Finding the biaxial strain in the (001) plane that gives CdCu2SnTe2S2 (Fmm2) the wanted volume per atom

I want to find the biaxial strain in the (001) plane at which CdCu2SnTe2S2 (Fmm2) has a volume per atom of 25.34 Å³, to within 0.02 Å³. The runs use PBEsol in VASP. For reference, the settings that can be run are 0, +1, +2 and +3 %. Values in between cannot be computed directly.

First run: at 0 %, the value is 24.85 Å³. So far the result is too low. It is known that stretching a crystal usually gives it more volume. That points to +2 % as the next setting, and it gives 25.19 Å³. From the last two runs, a linear estimate gives +2.9 %. The closest setting available is +3 %, and it gives 25.33 Å³. This meets the target of 25.34 Å³ within the tolerance, which ends the search.